Screening crystals that contain oxygen for a target volume per atom

Which of 15 crystals that contain oxygen reaches a volume per atom of 11.86 Å³, within 0.20 Å³? To answer this, I computed the volume per atom of one candidate at a time with RPBE+D3(BJ) in VASP. The candidates and their known mean atomic masses are shown in the table below.

```
candidate                  mean atomic mass (u)
MgO (zinc blende)                            20
MgO (rock salt)                              20
MgO2 (Pa-3)                                  19
Al2O3 (R-3c)                                 20
CaO (rock salt)                              28
CdO (rock salt)                              64
Al2O3 (Pnnm)                                 20
Cu2O (Pn-3m)                                 48
SnO2 (rutile)                                50
BPO4 (I-4)                                   18
SnO2 (fluorite)                              50
BaTiO3 (cubic perovskite)                    47
BaZrO3 (cubic perovskite)                    55
MnO (WC type)                                35
HfO2 (Pca2_1)                                70
```

I chose candidates using a trend seen in earlier results for crystals that contain oxygen: those with a higher mean atomic mass mostly also have a larger volume per atom.

I started the search with BaZrO3, whose volume per atom came out as 13.54 Å³. The value exceeds the target. I therefore chose a candidate with a lower mean atomic mass, namely MnO (35 u), and obtained 10.24 Å³. A linear estimate from the last two results places the target near a mean atomic mass of 45 u. The nearest remaining candidate is BaTiO3, with 47 u, which gave 11.61 Å³. The result lies below the target, which calls for a higher mean atomic mass. I took SnO2 (rutile), at 50 u, and its calculation gave 11.90 Å³. With this result inside the tolerance, I identified this crystal as the one sought.